At which share of Sc replaced by Al does the volume per atom of ScN (rock salt) reach 9.9 Å³, within 0.2 Å³? We answer this with r2SCAN+rVV10 calculations in VASP 6.6.1. Our choice is restricted to 0, 25, 50, 75 and 100 %, because these are the only settings at which a run can be done.

The starting run at 25 % comes out at 10.8 Å³. The value is above the target, but one run does not show the direction. So we try 0 %, which gives 11.4 Å³.

The direction was wrong, so we go to the other side, to 50 %, and get 10.0 Å³. Since this lies within the tolerance, we stop here.